Which biaxial strain in the (0001) plane brings the volume per atom of Mo4Se7S (P3m1) to 19.68 Å³, give or take 0.05 Å³? The calculations below, done with SevenNet-l3i5+D3(BJ) in SevenNet, settle it. Settings other than -1.6, -0.8, 0, +0.8 and +1.6 % could not be run, so only those values are covered.

Starting at +1.6 %, the result is 20.18 Å³. The value so far is too high. Since stretching a crystal usually gives it more volume, the next setting to try is 0 %, which gave 19.68 Å³. That is within tolerance of the target, so the search stops here.